The question was which of 9 crystals of space group Cm that contain antimony would reach a density of states near the Fermi level of 0.47 states/eV per atom, to within 0.01 states/eV per atom. To answer it, the density of states near the Fermi level was calculated for one candidate after another with PBE, using Quantum ESPRESSO.

Earlier calculations had given the mean nearest-neighbour distance for each candidate, as shown in the following table.

```
candidate   mean nearest-neighbour distance (Å)
SrHfSb6                                    2.98
Sn5Sb                                      3.08
B2SbN                                      1.70
MnFeSb2O6                                  1.96
Al2Ni3Sb2                                  2.50
BaLaBi2Sb2                                 3.20
InAlSb2                                    2.86
GaInSbN                                    2.05
BaCaBi2Sb2                                 3.24
```

Among crystals of space group Cm that contain antimony, a larger mean nearest-neighbour distance had mostly come with a higher density of states near the Fermi level in earlier results, so this trend was followed when picking candidates. The first calculation was for B2SbN, and the result was 0.27 states/eV per atom. To bring the value up, a candidate with a larger mean nearest-neighbour distance was needed. The choice was InAlSb2, at 2.86 Å, and its result was 0.44 states/eV per atom. From a straight line through the last two results, the target corresponded to a mean nearest-neighbour distance of about 3.06 Å. Among the candidates left, Sn5Sb was nearest at 3.08 Å. Its result was 0.52 states/eV per atom. A linear estimate based on the last two results gave a mean nearest-neighbour distance of about 2.94 Å. The closest remaining candidate, SrHfSb6 at 2.98 Å, gave 0.47 states/eV per atom. This matched the target of 0.47 states/eV per atom, and the search was stopped.